## A worked example: pressure and the Fermi velocity of LuH2 (fluorite)

Here we search for one setting. What pressure brings the Fermi velocity of LuH2 (fluorite) to 7.377 ×10⁵ m/s? We accept any result within 0.008 ×10⁵ m/s. The runs use the unnamed code with PBEsol. We can only run the calculation at a fixed set of settings. These are 0, 2, 4 and 8 GPa.

Run one, at 4 GPa, gives 7.297 ×10⁵ m/s.

That is too low. One run does not tell us which way to go. So we make a second run, at 8 GPa. It gives 7.374 ×10⁵ m/s. This is close enough to the target of 7.377 ×10⁵ m/s. We stop here.